### Determination of the pressure at which B6P (R-3m) attains a prescribed volume per atom

At which pressure does the volume per atom of B6P (R-3m) come to 8.65 Å³, within 0.01 Å³? Calculations with PBE, carried out in VASP, are used to answer this. A run may be performed at each of the settings 0, 1.5, 3 and 4.5 GPa, but at no other setting.

The search begins at 0 GPa, where the result is 8.78 Å³. The result so far is too high, and since pressure lowers the volume per atom, the setting 3 GPa is the appropriate next step. It gives 8.65 Å³. With 8.65 Å³ at 3 GPa, the target of 8.65 Å³ is met. In total, two runs were needed.